This section asks what biaxial strain in the (10-10) plane brings the mean nearest-neighbour distance of Hf3SnO8 (P3m1) to 1.9284 Å. A tolerance of 0.0006 Å applies, and the calculations use PBEsol in VASP. No settings other than -3, -2, -1 and 0 % can be run.

A first run at −3 % gives 1.9165 Å. The value so far is too low. It is known that stretching a crystal usually moves its atoms apart. The next run therefore uses −1 %, which gives 1.9242 Å. The last two runs define a straight line that meets the target at roughly +0.1 %. The setting 0 % lies closest to this. It gives 1.9282 Å. This meets the target of 1.9284 Å within the tolerance. Three runs were needed in total.